# Which of the crystals that contain oxygen had the density we wanted

Among 14 crystals that contain oxygen, we looked for a crystal whose density came to 4.1 g/cm³, to within 0.2 g/cm³, running LDA in VASP for one candidate at a time.

The mean atomic mass of every candidate was already known and was listed as follows.

<table>
<tr><th>candidate</th><th>structure</th><th>mean atomic mass (u)</th></tr>
<tr><td>BaSrO2</td><td>P-6m2</td><td>64.2</td></tr>
<tr><td>BaNaZrTaO6</td><td>F-43m</td><td>52.8</td></tr>
<tr><td>TiO</td><td>P-62m</td><td>31.9</td></tr>
<tr><td>ZrNbO4</td><td>P2_1</td><td>41.4</td></tr>
<tr><td>CaMnSO2</td><td>P4/mmm</td><td>31.8</td></tr>
<tr><td>BaGaO2F</td><td>P4/mmm</td><td>51.6</td></tr>
<tr><td>Si3GeO8</td><td>C2/m</td><td>23.7</td></tr>
<tr><td>Ti3SnO8</td><td>C222</td><td>32.5</td></tr>
<tr><td>InAuO2</td><td>P6_3/mmc</td><td>85.9</td></tr>
<tr><td>TiSnPb2O6</td><td>P4mm</td><td>67.7</td></tr>
<tr><td>PbTiO3</td><td>cubic perovskite</td><td>60.6</td></tr>
<tr><td>MgCd3Pb2O8</td><td>R-3m</td><td>64.6</td></tr>
<tr><td>NaNO3</td><td>R-3c</td><td>17.0</td></tr>
<tr><td>Li2SeO</td><td>P6_3mc</td><td>27.2</td></tr>
</table>

For crystals that contain oxygen, earlier results suggested that when the mean atomic mass was higher, the density was mostly higher too. That steered the choice.

First up was Ti3SnO8. Its density was 4.6 g/cm³.

The value was too high. Next came Li2SeO, a crystal with a lower mean atomic mass (27.2 u), and it gave 3.6 g/cm³.

From the last two results, a straight line gave about 29.8 u as the mean atomic mass to aim for. Among the remaining crystals CaMnSO2 was closest, at 31.8 u, and it gave 4.2 g/cm³.

So this was the crystal we had been looking for.